Matching a target surface energy across films that contain antimony

This page follows a search among 10 films that contain antimony for a surface energy of 2.1 J/m², within 0.1 J/m². Each candidate gets its own PBEsol calculation in CP2K. Earlier calculations give the mean nearest-neighbour distance for every candidate, as the following table shows.

```json
[
  {"candidate": "In3Sb2P(010)", "crystal structure": "Imm2", "film": "13.4 Å", "mean nearest-neighbour distance (Å)": 2.660},
  {"candidate": "NiCuSb2(11-20)", "crystal structure": "P-3m1", "film": "6.1 Å", "mean nearest-neighbour distance (Å)": 2.562},
  {"candidate": "GeSb2Te2Se2(10-11)", "crystal structure": "R-3m", "film": "10.6 Å", "mean nearest-neighbour distance (Å)": 2.754},
  {"candidate": "GaIn2SbAs2(100)", "crystal structure": "Imm2", "film": "8.8 Å", "mean nearest-neighbour distance (Å)": 2.566},
  {"candidate": "In6SbAs5(010)", "crystal structure": "Cm", "film": "13.1 Å", "mean nearest-neighbour distance (Å)": 2.663},
  {"candidate": "In3Sb2As(100)", "crystal structure": "I-4m2", "film": "9.1 Å", "mean nearest-neighbour distance (Å)": 2.748},
  {"candidate": "AlInSbP(11-20)", "crystal structure": "P3m1", "film": "6.4 Å", "mean nearest-neighbour distance (Å)": 2.512},
  {"candidate": "SnSb(001)", "crystal structure": "rock salt", "film": "6.1 Å", "mean nearest-neighbour distance (Å)": 2.958},
  {"candidate": "Ni3Sn2Sb2(001)", "crystal structure": "C2/m", "film": "15.4 Å", "mean nearest-neighbour distance (Å)": 2.582},
  {"candidate": "NbFeSb(110)", "crystal structure": "half-Heusler", "film": "8.3 Å", "mean nearest-neighbour distance (Å)": 2.438}
]
```

The choice of candidates follows earlier results for films that contain antimony, in which those with a larger mean nearest-neighbour distance mostly show a lower surface energy.

For In6SbAs5(010), the first candidate, we get 0.5 J/m².

Too low, so we pick AlInSbP(11-20), with a smaller mean nearest-neighbour distance of 2.512 Å, and get 0.4 J/m².

AlInSbP(11-20) moves the result away from the target, which shows the limits of the mean nearest-neighbour distance as a guide. Since the value is too low, we try NbFeSb(110), which has a smaller mean nearest-neighbour distance (2.438 Å). It gives 2.1 J/m².

This crystal meets the target of 2.1 J/m², so the search ends after three runs.